In this exercise I search 11 crystals of the CsCl type for a heat capacity at 300 K of 24.68 J/(K·mol of atoms), within 0.20 J/(K·mol of atoms), calculating one candidate at a time with PET-OMAD-S in UPET 0.3.1.

Here is the mean nearest-neighbour distance of each candidate, as known from previous calculations.

```
candidate,mean nearest-neighbour distance (Å)
ReW,2.7006
BaSr,4.1575
FeSi,2.3666
HfBe,2.6786
CaTl,3.3133
CsI,3.8989
InRh,2.7612
CsCl,3.5188
CsBr,3.6702
GaIr,2.6147
AlOs,2.5914
```

In earlier results for crystals of the CsCl type, the mean nearest-neighbour distance and the heat capacity at 300 K mostly rise together: a larger mean nearest-neighbour distance usually means a higher heat capacity at 300 K. I let this guide the search. For CaTl, the first candidate, I get a heat capacity at 300 K of 25.07 J/(K·mol of atoms). Since the value is too high, I move to InRh, whose mean nearest-neighbour distance is smaller at 2.7612 Å. The result is 24.62 J/(K·mol of atoms). This is the crystal I was after, which ends the search.